The task is to pick out, among 11 crystals of four elements, one with a transverse speed of sound of 3.799 km/s, within 0.080 km/s. Each candidate is calculated in turn with r2SCAN in the unnamed code. For every candidate, the volume per atom is known from previous calculations, as the following table shows.

```
candidate   structure  volume per atom (Å³)
La2ZrHfO7        Imma                14.292
MgCd3Se2S2       Cmm2                26.372
Al2GaInSb4      P-4m2                30.653
Na2SrCdSb2     Pmc2_1                29.570
AlInCu2Se4        I-4                23.054
NbVCS             R3m                12.772
Cd5HgSeS5        P31m                26.050
Zn3SiGe2P6         C2                19.520
Cd3HgTe3S         R3m                32.647
ZrHf2C2N        P-3m1                12.419
NaScZn4As4       P2/m                19.500
```

Past results for crystals of four elements suggest that a larger volume per atom mostly comes with a lower transverse speed of sound. The search leans on that tendency when picking candidates.

To start with, Al2GaInSb4 is calculated and gives 2.468 km/s.

Since the value is below the target, the search moves to a crystal with a smaller volume per atom, namely Zn3SiGe2P6 (19.520 Å³), which gives 3.781 km/s.

That is within the tolerance, so this crystal is the one the search was looking for, found after two runs.